Calculations with MACE-MPA-0+D3(BJ) in MACE are used to find which of 12 hafnium-doped crystals has a substitution energy of −4.13 eV, within 0.20 eV. They are made for one candidate at a time. Earlier calculations give the change in volume per atom of every candidate. These values are collected in the following table.

```
candidate    crystal structure                                                                defect  change in volume (%)
MoSe2                 P6_3/mmc                                            Hf-doped, cell of 24 atoms                   1.6
ZrSn2Se2S4                P3m1                                            Hf-doped, cell of 36 atoms                  −0.2
Ba2ZrTiO6                Fm-3m                                            Hf-doped, cell of 40 atoms                   1.8
Ti4Pt4SiGe3               Amm2                                            Hf-doped, cell of 24 atoms                   1.3
YPtSb             half-Heusler                                            Hf-doped, cell of 24 atoms                  −1.1
BiSI                      Pnma                                            Hf-doped, cell of 24 atoms                   0.4
Ga4In2AsP5                  Cm                                            Hf-doped, cell of 24 atoms                  −0.8
Ga2O3                     C2/m                                            Hf-doped, cell of 30 atoms                   2.6
BaSrZr2O6                I-42m                                            Hf-doped, cell of 40 atoms                  −0.4
SbAs3Te3Se3                 P1                                            Hf-doped, cell of 30 atoms                   2.0
ScAgP2S6                 P-31c                                            Hf-doped, cell of 40 atoms                   1.0
SnS2                 CdI2 type  Hf-doped, −2.4% biaxial strain in the (0001) plane, cell of 27 atoms                   0.0
```

The choice is guided by what earlier results show for hafnium-doped crystals: a larger change in volume per atom usually comes with a lower substitution energy.

1. Starting with Hf-doped MoSe2, we find a substitution energy of −0.87 eV.
2. To bring the value down, we move to a larger change in volume per atom and take Hf-doped Ga2O3, at 2.6 %. The calculation gives −4.10 eV.

The result meets the target of −4.13 eV within the tolerance, and this crystal is the one sought.